**Tuning the density of Ti3CoPd2Ge3 (Amm2) by strain along [001] under uniaxial stress**

The aim was to find the strain along [001] under uniaxial stress at which the density of Ti3CoPd2Ge3 (Amm2) came to 7.91 g/cm³, within 0.01 g/cm³. The runs used r2SCAN in the unnamed code. Only a fixed set of settings was available for the simulations: -2, -1, 0, +1 and +2 %.

Starting at +2 %, the calculation returned 7.82 g/cm³.

With the current value too low, the search drew on a basic fact: stretching a crystal usually lowers its density. Following it, the next run was made at +1 % and gave 7.84 g/cm³.

Fitting a straight line to the last two runs gave an estimate of about −2.5 %. The closest available setting was −2 %, and it yielded 7.91 g/cm³.

That settled it. The result lay within the tolerance, and three runs had been enough.